Screening crystals that contain tin for a given minimum direct gap

Among 14 crystals that contain tin, one is sought whose minimum direct gap equals 3.0 eV to within 0.1 eV. Calculations with PBEsol in VASP 6.6.1 are made for a single candidate at a time.

The candidates and their formation energy, as obtained in earlier calculations, are tabulated below.

```
candidate,structure,formation energy (eV/atom)
SiGe2SnO8,P3,-1.87
SnSeO4,Pnma,-0.93
TiSiSn2O8,I-4m2,-2.20
GeSnC2,P-4m2,0.62
SiSnC2,P-4m2,0.34
ZrHfGeSnO8,I-4,-2.68
Zn3Sn2O5,Imm2,-1.38
Si5SnC6,C2,-0.06
Sr2HfSnO6,Fm-3m,-2.91
SrHf2SnO6,Pmm2,-3.04
Zr4Zn3SnO12,Im-3,-2.58
Si2SnO6,C222,-2.35
Li2HgSnSe3S,Cm,-0.69
KLaHfSnO6,P4mm,-2.83
```

In earlier work on crystals that contain tin, those with a higher formation energy were mostly found to have a smaller minimum direct gap. Candidates are picked with this in mind.

1. First to be calculated is Zr4Zn3SnO12, with a minimum direct gap of 3.5 eV.
2. With the value above the target, a candidate with a higher formation energy is needed, and SiGe2SnO8 (-1.87 eV/atom) gives 2.9 eV.

That matches the target of 3.0 eV to within tolerance, so this crystal is the one sought, found after two runs.